Our task is to find the biaxial strain in the (0001) plane at which K2TeO3 (P-3) has a density of 3.61 g/cm³, within 0.01 g/cm³. Calculations with PBEsol, run in VASP, will answer it. The choice is restricted to -4.5, -3, -1.5 and 0 %, since these are the only settings at which a run can be made.

Our first calculation is made at 0 %. It gives 3.53 g/cm³. So far the value is too low. Physics gives a clear hint here: stretching a crystal usually lowers its density. Following that hint, we move to -3 % and obtain 3.69 g/cm³. A straight line through the last two runs reaches the target at about -1.5 %. The nearest setting available is -1.5 %, which gives 3.61 g/cm³. The search is finished, since this value is close enough to 3.61 g/cm³. It took three runs.